Runs with GFN1-xTB in tblite determine the biaxial strain in the (001) plane at which RuO2 (rutile) has a density of 7.03 g/cm³, within 0.02 g/cm³. Only the settings -3, -2, -1 and 0 % are available for this search.

The initial setting is 0 %, and the result is 6.97 g/cm³. The current value is too low. It is known that stretching a crystal usually lowers its density. This points the search to -2 %, and the run there gives 7.16 g/cm³. A linear estimate from the last two runs puts the target near -0.6 %. The run at -1 %, the closest setting available, gives 7.07 g/cm³. The settings -1 % and 0 % are neighbours, and the target of 7.03 g/cm³ lies between their results, but neither result falls within the tolerance. The closest is -1 %, with 7.07 g/cm³. A straight line between the two results reaches the target at about -0.6 %.